Among 9 crystals of space group Amm2, the search is for a crystal with a band gap of 3.2 eV, allowing 0.1 eV. Each candidate's band gap is computed in turn with PBEsol in VASP.

Each candidate's mean nearest-neighbour distance is known from earlier work of this kind and is shown in the following table.

| candidate | mean nearest-neighbour distance (Å) |
|---|---|
| SrCdSn2 | 3.071 |
| Ca8BiAs3O2 | 2.595 |
| Ta2NbCo3SiGe2 | 2.436 |
| NaHf2BiO6 | 2.076 |
| MgTa2O6 | 1.874 |
| GaCuTeS | 2.367 |
| In12FeOs3 | 2.637 |
| Fe5Co2NiPd2 | 2.427 |
| Al8As5P3 | 2.405 |

For crystals of space group Amm2, earlier work suggests a general tendency: where the mean nearest-neighbour distance is larger, the band gap is mostly smaller. The search makes use of this.

For Al8As5P3, the first crystal examined, the result is 1.2 eV. Since the value is too low, the next candidate should have a smaller mean nearest-neighbour distance. MgTa2O6, with 1.874 Å, gives 3.6 eV. The target should lie near a mean nearest-neighbour distance of 1.963 Å, by a straight line through the last two results. NaHf2BiO6 has 2.076 Å, the nearest value left. The calculation gives 3.2 eV. This crystal fulfils the requirement, and no further candidates need to be examined.